Calculations with PBEsol in VASP 6.6.1 determine the strain along [001] under uniaxial stress at which the volume per atom of Ga5Sb2AsP2 (Cm) comes to 23.39 Å³, within 0.04 Å³. The choice of setting is restricted to -4.5, -3, -1.5 and 0 %.

The search begins at 0 %, giving 23.70 Å³. So far the value is too high, and stretching a crystal usually gives it more volume. This points to -1.5 %, which gives 23.48 Å³. The last step fell short in the right direction, so -3 %, further on, comes next: 23.27 Å³. Between the neighbouring settings -3 % and -1.5 %, the results pass the target 23.39 Å³ without either coming within the tolerance. Setting -1.5 % comes closest, with 23.48 Å³. By linear interpolation the target would be reached at about -2.1 %.